At what strain along [111] under uniaxial stress does the uniaxial stress of W (Pm-3n) equal -2.78 GPa to within 0.60 GPa? This is determined by r2SCAN calculations in VASP. The set of permitted settings is restricted to -2, -1, +1 and +2 %.

A first calculation at -2 % returns -5.96 GPa. The current result is too low, and more stretching needs more tensile stress. The search therefore moves to +1 %. Result: 2.84 GPa.

A straight line through the two most recent runs puts the target at roughly -0.9 %. The next run uses -1 %, the closest possible setting, and yields -2.96 GPa. The deviation from -2.78 GPa is within the tolerance. The search is complete after three runs.